Task: find the biaxial strain in the (001) plane at which the volume per atom of ZnO (zinc blende) reaches 12.45 Å³, within 0.01 Å³. Calculations use PBE in GPAW 26.7.0. The available settings are limited to -1.2, 0, +1.2 and +2.4 %, and no runs are possible in between.

At +1.2 %, the first calculation yields 12.40 Å³.
Status: the value is too low. It is known that stretching a crystal usually gives it more volume. Setting +2.4 % lies on the side this indicates, and its result is 12.45 Å³.
This agrees with the target within tolerance, which ends the search.